### Finding the thickness of a film with (311) faces that gives Li2O (antifluorite) a chosen mean nearest-neighbour distance

The question is which thickness of a film with (311) faces brings the mean nearest-neighbour distance of Li2O (antifluorite) to 1.9056 Å, within 0.0070 Å. Calculations with PBEsol in the unnamed plane-wave code answer it. The set of possible settings is limited to 5.5, 9.7, 13.8 and 18 Å.

The search starts at 5.5 Å. The result is 1.7710 Å. The first setting lay at the edge of the range. The resulting value was too low. The search could only continue in one direction. It continued with 9.7 Å. The value there is 1.8539 Å.

Right direction, too small a step. The next setting is 13.8 Å. It yields 1.8875 Å. The last step helped but fell short. At 18 Å, further along, the result is 1.9067 Å. This meets the target of 1.9056 Å within the tolerance. The search stops after four runs.